Finding the isotropic strain that brings MoS2 (P6_3/mmc) to a chosen minimum direct gap

This search asks which isotropic strain gives MoS2 (P6_3/mmc) a minimum direct gap of 1.47 eV, to within 0.01 eV. Each step is a PBE+D3(BJ) calculation in the unnamed code. Each candidate setting must come from this list: 0, +0.6, +1.2, +2.4 and +3 %.

Starting at +0.6 %, we get 1.64 eV. This exceeds the target. A second setting, +2.4 %, tells us more: it gives 1.48 eV. This one is within the tolerance, and the search finishes.